Search for a target formation energy among crystals that contain gallium

Calculations with r2SCAN in VASP are used to identify, among 15 crystals that contain gallium, a crystal with a formation energy of -1.3437 eV/atom, within 0.0600 eV/atom. Candidates are taken one at a time.

For each candidate, the mean nearest-neighbour distance has been determined in earlier calculations:

```json
[
  {"candidate": "Ga2AgAuS4 (P222_1)", "mean nearest-neighbour distance (Å)": 2.325},
  {"candidate": "Ga4TeSeO4 (Cmmm)", "mean nearest-neighbour distance (Å)": 2.226},
  {"candidate": "LaGaO3 (cubic perovskite)", "mean nearest-neighbour distance (Å)": 2.102},
  {"candidate": "GaBi (zinc blende)", "mean nearest-neighbour distance (Å)": 2.751},
  {"candidate": "Y6AlGaC2 (Fm-3m)", "mean nearest-neighbour distance (Å)": 2.638},
  {"candidate": "GaAu3 (Cu3Au type)", "mean nearest-neighbour distance (Å)": 2.896},
  {"candidate": "Ga3Ni2 (P-3m1)", "mean nearest-neighbour distance (Å)": 2.421},
  {"candidate": "GaInO3 (cubic perovskite)", "mean nearest-neighbour distance (Å)": 2.056},
  {"candidate": "Mg2GaTl (F-43m)", "mean nearest-neighbour distance (Å)": 3.079},
  {"candidate": "Al3Ga3Sb2As3P (P31m)", "mean nearest-neighbour distance (Å)": 2.452},
  {"candidate": "AlGaIn2Sb2As2 (Pmm2)", "mean nearest-neighbour distance (Å)": 2.587},
  {"candidate": "Ga5As4N (Imm2)", "mean nearest-neighbour distance (Å)": 2.261},
  {"candidate": "Na3Ga2Tl3N6 (P-6)", "mean nearest-neighbour distance (Å)": 2.058},
  {"candidate": "GaAlN2 (I-42d)", "mean nearest-neighbour distance (Å)": 1.904},
  {"candidate": "AlGa2Sb3 (Cc)", "mean nearest-neighbour distance (Å)": 2.659}
]
```

In selecting candidates, use was made of the observation that crystals that contain gallium with a larger mean nearest-neighbour distance mostly have a higher formation energy, according to earlier results.

Ga2AgAuS4 is calculated first and gives -0.5478 eV/atom. Since the result is too high, GaInO3 is chosen next for its smaller mean nearest-neighbour distance of 2.056 Å. Its calculated value is -1.3321 eV/atom. This crystal is therefore the one sought.